Using LDA in SIESTA, we search for the pressure at which the lattice parameter a of Al3NiPt (P3m1) equals 4.0079 Å, give or take 0.0060 Å. Calculations are available only at 0, 4, 8, 12 and 16 GPa, so the answer has to be one of these settings.

A first calculation at 12 GPa yields 3.9834 Å.

Because pressure usually shortens the lattice parameters and the current value is too low, the search moves to 4 GPa. The result there is 4.0424 Å.

Drawing a straight line through the last two results, we expect the target near 8.7 GPa. We therefore run at 8 GPa, the closest available setting, and obtain 4.0115 Å.

This is within the tolerance, so the search ends here.